## A search of crystals of four elements for a target formation energy

Our question is which of 11 crystals of four elements has a formation energy equal to -2.6184 eV/atom, within a tolerance of 0.0900 eV/atom. We answer it by calculating one candidate at a time, with PBE in CP2K 2026.2. For each candidate, the volume per atom is known from earlier calculations and is shown below.

| candidate | volume per atom (Å³) |
|---|---|
| TiNbPC (P4/mmm) | 13.4 |
| Mn2ZnCdO4 (P4/mmm) | 11.8 |
| Ca2VGeO6 (P4/mmm) | 11.1 |
| SnPb5Se2S4 (C2/m) | 27.8 |
| TiTa2NbRu4 (Cmmm) | 15.7 |
| TaNbV2O10 (P4) | 13.6 |
| HfTiNO (R3m) | 10.9 |
| ZrHfSn2O8 (P-1) | 12.9 |
| TaAl2PO8 (P2) | 9.2 |
| Al4In3As3P4 (R3m) | 24.4 |
| SrTaNb2O6 (Amm2) | 13.1 |

It helps to know a trend seen in earlier results for crystals of four elements: a larger volume per atom usually comes with a higher formation energy. We rely on this trend when picking candidates. The first candidate is TiNbPC, with a calculated formation energy of -0.5839 eV/atom. The result lies above the target. We therefore turn to TaAl2PO8, which has a smaller volume per atom of 9.2 Å³, and obtain -2.5366 eV/atom. The result for TaAl2PO8, -2.5366 eV/atom, is close enough to the target of -2.6184 eV/atom. In total, two runs were needed.